# Looking for the pressure that gives LaYAl2O6 (P4/mmm) the wanted volume per atom

This search looks for the pressure that brings the volume per atom of LaYAl2O6 (P4/mmm) to 10.266 Å³ (tolerance 0.010 Å³). Calculations use r2SCAN in VASP 6.6.1. The available settings are limited to 0, 1.5, 3 and 4.5 GPa, and the answer must be sought among these.

Starting point 0 GPa, result 10.407 Å³. With the value too high and knowing that pressure lowers the volume per atom, we step over to 1.5 GPa. That run gives 10.337 Å³.

A straight line through the last two runs hits the target at about 3.0 GPa. The nearest available setting is 3 GPa, which gives 10.269 Å³. Close enough to 10.266 Å³, so we're done.